Problem: at which strain along [010] under uniaxial stress does the volume per atom of Ni3Pt (Pmmm) reach 11.765 Å³, within 0.004 Å³? We answer this with PBEsol calculations in Quantum ESPRESSO. Calculations are available only at the following settings: 0, +0.8, +1.6 and +2.4 %.

We begin at 0 % and obtain 11.676 Å³. The value so far is too low. Because stretching a crystal usually gives it more volume, the next setting should lie on the side this indicates, so we try +1.6 %. It gives 11.733 Å³.

Fitting a straight line to the last two results puts the target at roughly +2.50 %. Running at +2.4 %, the nearest setting, gives 11.766 Å³. With this result inside the tolerance, the search ends after three runs.